### A screen of films with (11-20) faces by ionisation energy

To find a crystal with an ionisation energy of 5.276 eV, within 0.040 eV, candidates from a set of 10 films with (11-20) faces are calculated one by one. The calculations use PBE in VASP. The following table collects the band gap of the candidates, as found in earlier calculations.

\begin{tabular}{lrrr}
\hline
candidate & crystal structure & film & band gap (eV) \\
\hline
InCuO2(11-20) & P6\_3/mmc & 8.4 Å & 0.2 \\
Si2Pb(11-20) & P3m1 & 4.2 Å & 0.6 \\
Mg2ZnCdO4(11-20) & R3m & 6.2 Å & 1.2 \\
AlIn4Sb3As2(11-20) & R3m & 9.0 Å & 0.8 \\
GaInAsN(11-20) & – & 8 Å, As at the surface & 0.5 \\
CdPbSeS(11-20) & R3m & 8.5 Å & 1.7 \\
MgZnCdTe3(11-20) & P3m1 & 4.5 Å & 2.3 \\
CsNaF2(11-20) & R-3m & 9.5 Å & 4.4 \\
Sr2IBrCl2(11-20) & R3m & 4.8 Å & 4.1 \\
K4ZnP2(11-20) & R-3m & 5.7 Å & 0.5 \\
\hline
\end{tabular}

Among films with (11-20) faces, earlier results suggest that a larger band gap mostly goes with a higher ionisation energy. The search uses this to choose the next candidate.

Mg2ZnCdO4(11-20) is calculated first, with a result of 5.219 eV.

To bring the result up, the search picks a crystal with a larger band gap: CdPbSeS(11-20) (1.7 eV). It gives 5.282 eV.

The search stops here, since this crystal is the one that was looked for.